### Matching a wanted electron affinity within sheets that contain tellurium

Task: among 15 sheets that contain tellurium, find one whose electron affinity is 3.881 eV, within 0.040 eV. Candidates are computed one after another. We use LDA in GPAW 26.7.0. A separate relaxation with rev-vdW-DF2 gave the crystal structures. The band gaps below are taken from earlier calculations, one per candidate.

| candidate | form | band gap (eV) |
|---|---|---|
| Sn2TeSe | single layer | 0.406 |
| WTe2 | turned 180°, Te over a hollow | 1.075 |
| CrSiTe3 | 2 layers | 0.405 |
| Ge4TeSe3 | single layer | 0.989 |
| MoTe2 | turned 180°, Te over Te | 1.059 |
| W2Te3Se | 2 layers | 1.007 |
| WMoTe2Se2 | single layer | 1.256 |
| GeBi2Te4 | parallel, Te over a deeper Te | 0.572 |
| SnTe | single layer | 0.542 |
| PbBi2Te4 | parallel, Te over Bi | 0.665 |
| WTeSe | single layer | 1.371 |
| Ge2Bi3SbTe8 | single layer | 0.883 |
| GeSnTe2 | single layer | 0.765 |
| GeSnBi4Te8 | single layer | 0.702 |
| WMoTe4 | 3 layers | 0.875 |

Among sheets that contain tellurium, a larger band gap mostly goes with a smaller electron affinity. Earlier results show this. We use it to pick the next candidate. We start with SnTe. The result is 4.020 eV. This is too high. So a crystal with a larger band gap comes next. That is PbBi2Te4, with a band gap of 0.665 eV. It gives 4.683 eV. The value for PbBi2Te4 moved further from the target. The tendency with band gap does not hold here. The search proceeds. We are above the target. We therefore move to a larger band gap. The candidate WTeSe has 1.371 eV and gives 3.559 eV. The linear estimate from the last two results is a band gap of about 1.169 eV. The closest remaining candidate is WMoTe2Se2, with 1.256 eV. Its result is 3.823 eV. The result lies below the target. So we move to a smaller band gap. WTe2, with 1.075 eV, gives 3.891 eV. This crystal is the one we were looking for. The search ends.